This search looks for a crystal among 9 crystals of four elements whose transverse speed of sound comes to 1.93 km/s, to within 0.10 km/s. Each is calculated in turn with PET-OMAD-S in UPET 0.3.1.

Available beforehand: mean atomic mass for every candidate.

| candidate | mean atomic mass (u) |
|---|---|
| HfTa2NbC4 (P2/m) | 85.2 |
| B3SbAsP (Imm2) | 43.3 |
| In2CuAgTe4 (I-4) | 113.9 |
| Ga2Tl2Te3Se (Cmcm) | 126.2 |
| HfPdWSi (Pmmm) | 124.2 |
| Zr2WMoN4 (Cm) | 64.8 |
| Ca6Sb3Br2Cl (P31m) | 66.8 |
| GaIn3As3N (Pmm2) | 81.6 |
| Ta2NbMoC2 (P3m1) | 95.8 |

Guide for the selection: in earlier results for crystals of four elements, mean atomic masses and transverse speeds of sound mostly move in opposite directions. Starting with Ta2NbMoC2, the transverse speed of sound comes out as 2.83 km/s. The result is above target, so HfPdWSi, with a higher mean atomic mass of 124.2 u, is next. It gives 2.47 km/s. Result too high. Next candidate Ga2Tl2Te3Se, mean atomic mass 126.2 u, higher than before. Result 1.44 km/s. Search closed without a match. From the results so far and the selection rule, the wanted crystal should have a mean atomic mass between 124.2 u and 126.2 u, but none of the untried candidates falls in that range. Closest result: 1.44 km/s for Ga2Tl2Te3Se.